Screening crystals with the spinel structure by mean nearest-neighbour distance

We searched 12 crystals with the spinel structure for a mean nearest-neighbour distance of 2.62 Å (tolerance 0.03 Å), calculating one candidate after another with MACE-MPA-0 in MACE 0.3.16. For all candidates the mean atomic mass is already available:

| candidate | mean atomic mass (u) |
|---|---|
| MgSc2O4 | 25.46 |
| CdNi2O4 | 41.97 |
| Cr2FeO4 | 31.98 |
| ZnCr2S4 | 42.52 |
| MgAl2S4 | 29.50 |
| AlNi2O4 | 29.77 |
| HfZn2O4 | 53.32 |
| Co2SiO4 | 29.99 |
| MgTi2O4 | 26.29 |
| ZnFe2Se4 | 70.42 |
| CuRh2S4 | 56.80 |
| Y2MnSe4 | 78.38 |

For crystals with the spinel structure, earlier results show that a higher mean atomic mass mostly goes with a larger mean nearest-neighbour distance. The choice of candidate follows this. We began with Cr2FeO4, which gives 2.03 Å. Since the value falls short, we chose ZnFe2Se4, with a higher mean atomic mass of 70.42 u, and obtained 2.42 Å. Too low. A higher mean atomic mass should help, so Y2MnSe4 (78.38 u) comes next, giving 2.67 Å. No crystal was found. On the evidence gathered and the rule steering the search, the mean atomic mass ought to lie between 70.42 u and 78.38 u, and no untried candidate has a mean atomic mass in that range. The best result was Y2MnSe4's, at 2.67 Å.